This search uses SevenNet-l3i5 in SevenNet 0.13.0 to find out at which biaxial strain in the (001) plane the volume per atom of CuO2 (Fd-3m) comes to 11.57 Å³, within 0.01 Å³. Runs can be done only at -2, -1, 0, +1 and +2 %, and at no other settings.

The search opens with a run at 0 %. The result is 11.63 Å³. So far the result is too high, and stretching a crystal usually gives it more volume. That points to -1 %, and the run there gives 11.57 Å³. This is close enough to 11.57 Å³, and the search ends.